Search over share of S replaced by Sb for a chosen lattice parameter a of FeS (P4/nmm)

The aim was to find the share of S replaced by Sb at which the lattice parameter a of FeS (P4/nmm) reached 3.5755 Å, within 0.0005 Å. This was determined by calculations with rev-vdW-DF2 in VASP 6.6.1. The available settings were limited to 0, 6.25, 12.5 and 25 %, and no runs were made at other values.

Starting at 25 %, the calculation returned 3.5803 Å.

The value from the first run was too high, and that run had already used a setting at the limit of the range. This left settings on one side only. The run with 12.5 % gave 3.5786 Å.

The change was in the right direction but too small. A run further along, at 6.25 %, gave 3.5756 Å.

This lay within the tolerance, and no further settings were tried.